# Adjusting the pressure to set the lattice parameter c of Ca2TaBiO6 (P2_1/c)

We want to find the pressure at which Ca2TaBiO6 (P2_1/c) has a lattice parameter c of 5.8258 Å, give or take 0.0060 Å. The runs use SevenNet-l3i5 in SevenNet 0.13.0. Only the settings 0, 4, 8 and 16 GPa can be computed, and the search is restricted to these values.

The first run, at 4 GPa, gives 5.8544 Å. The result so far is too high, and pressure usually shortens the lattice parameters. On that basis the search continues with 8 GPa, which returns 5.8230 Å. The result lies within the tolerance, which completes the search after two runs. If we interpolate between the runs, the setting for exactly 5.8258 Å comes out at about 7.64 GPa.